Target: an effective hole mass of 2.288 mₑ, within 0.050 mₑ, among 8 crystals of space group I4/mcm. Candidates were calculated one by one with PBEsol in SIESTA.

Previous calculations provide the minimum direct gap for every candidate, listed below.

| candidate | minimum direct gap (eV) |
|---|---|
| Ba4NaSb3O | 0.9 |
| RbInTe2 | 1.2 |
| NaGaSe2 | 1.6 |
| SrZrO3 | 3.7 |
| CaTiO3 | 2.3 |
| PbZrO3 | 2.2 |
| NaGaS2 | 2.5 |
| KInTe2 | 1.0 |

The choice is guided by earlier results for crystals of space group I4/mcm: in these, a larger minimum direct gap usually comes with a larger effective hole mass.

The search starts with PbZrO3, giving 0.742 mₑ. The result is below the target, so we moved to SrZrO3, whose minimum direct gap is larger at 3.7 eV. It gives 2.323 mₑ. So this is the one, and the search is complete after two runs.